### Looking through crystals that contain lead for a given Young's modulus

The question is which of 10 crystals that contain lead has a Young's modulus of 93.41 GPa, within 8.00 GPa. The Young's modulus is calculated for one candidate at a time with PET-OMat-S in UPET. For each candidate, the table below lists the volume per atom from earlier calculations.

| candidate | structure | volume per atom (Å³) |
|---|---|---|
| Li2CdPb | Heusler | 20.179 |
| Si3Pb2C5 | C2 | 13.208 |
| Co2PbAs2H2O10 | C2/m | 11.349 |
| Pb4TeSeS2 | P3m1 | 37.636 |
| Si3Pb2C5 | P3m1 | 13.581 |
| CoSnPb | Ima2 | 19.970 |
| Pb6TeSe5 | P-6m2 | 38.056 |
| MgPb2SeS2 | P-3m1 | 24.731 |
| RuPbO3 | cubic perovskite | 12.707 |
| Ge15Pb | P3m1 | 25.078 |

Among crystals that contain lead, the volume per atom and the Young's modulus have mostly moved in opposite directions in earlier results: where the volume per atom is larger, the Young's modulus is usually lower. The search uses this as a guide.

Pb6TeSe5 is calculated first and gives 19.63 GPa. Too low, so I pick Ge15Pb, whose volume per atom is smaller at 25.078 Å³. Its result is 82.94 GPa. The last two results, on a straight line, call for a volume per atom near 22.932 Å³. MgPb2SeS2 comes closest with 24.731 Å³ and gives 75.02 GPa. The result for MgPb2SeS2 goes against the guide, so volume per atom cannot be the only factor. The search continues from here. Since the value is too low, a smaller volume per atom is needed. CoSnPb has 19.970 Å³ and gives 94.66 GPa. With this, the crystal that meets the target of 93.41 GPa is found, and the search ends.